The question was which of 11 crystals with the antifluorite structure had a maximum zone-centre phonon frequency without LO shift of 338.13 cm⁻¹, within 9.00 cm⁻¹. The maximum zone-centre phonon frequency without LO shift was calculated with LDA in CP2K 2026.2, one candidate at a time.

The table below lists the volume per atom of the candidates, taken from earlier calculations.

| candidate | volume per atom (Å³) |
|---|---|
| Sn2C | 19.921 |
| In2Cu | 19.919 |
| Cu2C | 9.706 |
| Zn2Ge | 16.855 |
| In2Sn | 28.965 |
| Ca2C | 19.369 |
| Al2Co | 14.197 |
| Hg2Sn | 26.357 |
| Al2Ni | 14.291 |
| Ag2Sn | 21.344 |
| Al2Mo | 17.599 |

For crystals with the antifluorite structure, earlier work had found that the maximum zone-centre phonon frequency without LO shift tended to be lower when the volume per atom was larger. This served as a guide in choosing candidates.

The search began with Sn2C, which gave 114.23 cm⁻¹. This was too low, so a crystal with a smaller volume per atom was taken next: Cu2C, whose volume per atom was 9.706 Å³. It gave 368.75 cm⁻¹. The result exceeded the target, and a candidate with a larger volume per atom was chosen, Al2Co at 14.197 Å³. This gave 333.92 cm⁻¹. It was thus the crystal that had been looked for, with a result matching the target of 338.13 cm⁻¹.